The question in this part is which of 11 crystals that contain nitrogen has a minimum direct gap of 3.2 eV, within 0.1 eV, where the minimum direct gap is calculated for one candidate at a time with GLLB-SC in GPAW. All calculations were done on structures that had previously been relaxed with PBE. Each candidate is listed below together with its mean atomic mass, which was known in advance.

```
candidate  structure  mean atomic mass (u)
NaNO3           R-3c                    17
Hf5GeN8           Pm                    77
ScGaN2          P3m1                    36
Ga3InN4           Pm                    48
Sc4Ga3BN8         Pm                    32
ZrSi5N8           Pm                    25
ScInN2          P3m1                    47
GaAlN2        Pmn2_1                    31
Ca2NCl         P-3m1                    32
Zr5SiN8          I-4                    43
GeSnN2          Ima2                    55
```

For crystals that contain nitrogen, earlier results indicate that a higher mean atomic mass usually goes together with a smaller minimum direct gap. This helped in deciding which candidate to try.

The first candidate is ScInN2, whose minimum direct gap comes out as 2.5 eV. As this is too low, a crystal with a lower mean atomic mass was needed, so ScGaN2 (mean atomic mass of 36 u) came next and gave 3.6 eV. A linear estimate from the last two results places the target near a mean atomic mass of 40 u. Among the candidates left, Zr5SiN8 is closest at 43 u, and its result is 3.2 eV. That is within the tolerance, which identifies this crystal as the one being searched for.